Which thickness of a film with (110) faces brings the ionisation energy of InSb (zinc blende) to 4.74 eV, within 0.01 eV? r2SCAN calculations in VASP give the answer. We can run at 4.7, 7, 9.4 and 11.7 Å only.

The first run, at 9.4 Å, gives 4.79 eV.

The result is too high. To find the direction, a second run is made at 4.7 Å, which gives 5.01 eV.

Wrong direction. Next is 11.7 Å, on the other side, which gives 4.74 eV.

The target, 4.74 eV, is reached within tolerance, so the search ends here after three runs.